Film height of TaNb2VS8 (single layer) as a function of biaxial strain in its plane

For TaNb2VS8 (single layer), the film height depends on the biaxial strain in its plane. This search finds the biaxial strain in its plane that gives a film height of 3.129 Å, within 0.007 Å. The calculations are done with PBE in VASP. Calculations are restricted to the settings -2.4, -1.2, 0, +1.2 and +2.4 %.

At +1.2 %, the first run gives 3.059 Å. Since the value is too low, the setting has to change. Which way to change it is unknown after one run. The run at 0 % gives 3.094 Å.

Fitting a straight line to the last two runs gives an estimate of -1.2 %. The run is made at -1.2 %, the nearest available setting. The result is 3.130 Å. The result matches the target of 3.129 Å within the tolerance. No further runs are needed.